### Which of the crystals of space group Pm-3n has the wanted minimum optical phonon frequency

Goal: a minimum optical phonon frequency of 64 cm⁻¹, to within 3 cm⁻¹. The candidates are 14 crystals of space group Pm-3n. PBEsol calculations in the unnamed plane-wave code are run for one at a time.

Earlier calculations give the bulk modulus of each candidate. The table lists them.

```
candidate	bulk modulus (GPa)
Ta3Pd	223.61
TiMo3	230.66
Ta3Pt	242.47
V3Si	208.05
Nb3Ir	239.48
Ti3Cu	132.65
V3Cu	198.03
AgMo3	246.21
NiMo3	270.60
AlW3	268.54
Zr3Al	105.64
Ta3Ir	262.14
GaRe3	310.39
OsRe3	389.38
```

We can use a trend here. Earlier results for crystals of space group Pm-3n show that the minimum optical phonon frequency is mostly lower where the bulk modulus is higher. This points to the next candidate. For AlW3, the first candidate, the calculation gives 126 cm⁻¹. The value is above the target. Next is OsRe3, with a higher bulk modulus of 389.38 GPa. It gives 62 cm⁻¹. Close enough. This is the crystal with a result near 64 cm⁻¹, and no more candidates are needed.